We now seek, among 14 crystals of space group Pmm2 that contain silicon, a crystal with a bulk modulus of 155.4 GPa, allowing 5.0 GPa. The bulk modulus is obtained with PET-OMat-S in UPET 0.3.1 for one candidate after another.

Previous calculations provide the volume per atom for all candidates. They are shown in the table that follows.

\begin{tabular}{lr}
\hline
candidate & volume per atom (Å³) \\
\hline
Pd2PtRuSi8 & 15.9 \\
Nb4ZnAl6Ag2Si3 & 16.0 \\
Ti2VMoSi4 & 14.5 \\
Si5Pb3 & 27.5 \\
NiPdSiGe & 13.9 \\
Ni2PtSi2Ge & 13.3 \\
Ni4PtSi2Ge & 12.4 \\
PtIr2RuSi8 & 15.7 \\
TiTaW2Si4 & 15.3 \\
TiNbW2Si4 & 15.3 \\
Ti2Ta2Si3Ge & 15.9 \\
TiTaMo2Si4 & 15.2 \\
Si5Sn3 & 25.7 \\
Si5Ge3 & 21.5 \\
\hline
\end{tabular}

Within crystals of space group Pmm2 that contain silicon, earlier results show a larger volume per atom mostly paired with a lower bulk modulus, and this is what guides the choice here. First we calculate Si5Pb3, which gives 49.2 GPa. The result lies below the target. We therefore turn to a crystal with a smaller volume per atom, namely Pd2PtRuSi8 (15.9 Å³), and obtain 137.3 GPa. By a linear estimate the target should lie at a volume per atom of about 13.5 Å³. No remaining candidate is closer than Ni2PtSi2Ge, at 13.3 Å³, and its result is 155.1 GPa. This crystal satisfies the search, which ends here after three runs.